For Si3Ge (P3m1), the biaxial strain in the (0001) plane is varied until the Poisson's ratio is within 0.002 of 0.261. All runs use PBEsol in Quantum ESPRESSO 7.5. No runs are provided outside the set -3, -2, -1 and 0 %.

Run 1: 0 %, result 0.224. The search started at an end of the setting range. That run gave a value below the target, so the remaining candidates all lie on one side of it. −2 % is next and gives 0.249. A straight line through the last two runs reaches the target at about −3.0 %. The nearest available setting is −3 %, which gives 0.260. That lies within the tolerance, so no further runs are made.